I want to find, among 15 crystals of space group Pmn2_1, one with a formation energy of -0.61 eV/atom within 0.03 eV/atom. Each candidate is calculated separately with PBE+D3(BJ) in GPAW 26.7.0. For every candidate the mean atomic mass is known beforehand:

```
candidate  mean atomic mass (u)
CuSbCl2F2                  49.0
InAuSbCl                  117.2
WTe2                      146.3
Sn2TeSe3                  100.3
WMoTe3S                   115.8
WSeC                       91.6
InAuPCl                    94.6
Mo2SeS3                    61.2
WS2                        82.7
WMoTe4                    131.7
NaSbTeSe                   87.8
BiSbS2Br2                  92.4
WSe2                      113.9
WMoTe2SeS                 107.7
V2TeSe3                    77.7
```

Earlier results for crystals of space group Pmn2_1 show that those with a higher mean atomic mass mostly have a higher formation energy. I use this to choose the next candidate. For Sn2TeSe3, my first candidate, I obtain -0.18 eV/atom. The value is too high, so the next candidate is V2TeSe3, with a lower mean atomic mass of 77.7 u. It yields -0.59 eV/atom. This crystal is the answer, and I need no further candidates.